Using r2SCAN in VASP, we search for the biaxial strain in the (110) plane at which the volume per atom of TiCo2Ir (P4/mmm) equals 12.201 Å³ within 0.020 Å³. The settings you can choose from are -1, -0.5, 0, +0.5 and +1 %, and nothing in between can be run.

The first run, at 0 %, gives 12.280 Å³. So far the value is too high. Since stretching a crystal usually gives it more volume, the next run uses −0.5 %, which gives 12.196 Å³. We are within the tolerance now, so the search stops here after two runs. For exactly 12.201 Å³, interpolating between the runs gives a setting of about −0.470 %.